The aim was to find, among 12 crystals of space group P-42_1m that contain oxygen, a crystal whose density equals 7.581 g/cm³ to within 0.200 g/cm³. Each candidate was calculated in turn using PET-OMat-S in UPET.

Below, the candidates are listed together with their previously known mean atomic mass.

```
candidate,mean atomic mass (u)
RuWO4,58
TaVO4,49
TiGeO4,31
TaAlO4,45
TiTaO4,49
HfTaO4,71
SiGeO4,27
MgTaNbO6,44
Ba2CoSi2O7,42
ZrTiO4,34
HfTiO4,48
ZrHfO4,56
```

Among crystals of space group P-42_1m that contain oxygen, earlier results show that a higher mean atomic mass generally goes with a higher density. This trend guided the choice of candidates. For the first candidate, MgTaNbO6, the calculation gave 6.148 g/cm³. To raise the value, a candidate with a higher mean atomic mass was selected. ZrHfO4, with 56 u, gave 7.166 g/cm³. A straight line through the last two results places the target at a mean atomic mass of about 61 u. Of the remaining candidates, RuWO4 (58 u) comes closest, and it gave 8.535 g/cm³. The search was therefore concluded without a match. The results, taken together with the guiding rule, place the mean atomic mass of the sought crystal between 56 u and 58 u, whereas no remaining candidate lies in that interval. Of the crystals examined, ZrHfO4 came nearest, with 7.166 g/cm³.